For GaCuSeS (Cc), we vary the thickness of a film with (010) faces until the minimum direct gap matches 1.19 eV within 0.06 eV. All runs use PBEsol in VASP. The available settings are limited to 3.8, 7.7, 11.5 and 15.4 Å.

The first run, at 3.8 Å, gives 2.07 eV.
Because the first run already sits at the end of the available range and its result is too high, the search continues on the one remaining side with 7.7 Å, which yields 1.23 eV.
The search therefore ends after two runs, since the result falls within the tolerance.